Using LDA in GPAW, we calculate the electron affinity of 13 films that contain arsenic one at a time until one reaches 4.406 eV, within 0.050 eV. The calculations use crystal structures that had already been relaxed with another method, r2SCAN. From earlier calculations, the band gap of each candidate is already known, and the values are listed below.

```
candidate,crystal structure,film,band gap (eV)
Al3As2P(110),–,"12 Å, P at the surface",1.01
AlGa2As3(100),Imm2,8.0 Å,1.03
Ga2InSbAs2(11-20),P3m1,6.4 Å,0.33
Al2GaAs2P(010),Imm2,5.9 Å,0.50
Ga3AlAs4(11-20),P3m1,4.0 Å,1.82
AlIn2As3(100),I-4m2,6.3 Å,0.33
GaAlAs2(100),Pmn2_1,12.2 Å,0.94
AlGa4As5(11-20),R3m,6.0 Å,0.31
Ga2AsN(11-20),R3m,5.4 Å,0.31
AlGaSbAs(11-20),R3m,8.3 Å,0.89
Al2AsP(11-20),R3m,3.9 Å,2.11
RbAsF6(11-20),R-3,11.4 Å,5.26
MgBe2As2(11-20),P-3m1,3.8 Å,1.91
```

Since earlier results for films that contain arsenic show that a larger band gap mostly comes with a smaller electron affinity, we choose the next candidate with this in mind. The search starts with AlGa2As3(100), for which the result is 4.286 eV. That is too low, so the next candidate should have a smaller band gap: Al2GaAs2P(010), with 0.50 eV, which gives 5.071 eV. Taking the last two results as points on a straight line places the target at a band gap near 0.95 eV. With 0.94 eV, GaAlAs2(100) is the nearest remaining candidate. It gives 4.388 eV. This is the crystal we were looking for, so the search ends here after three runs.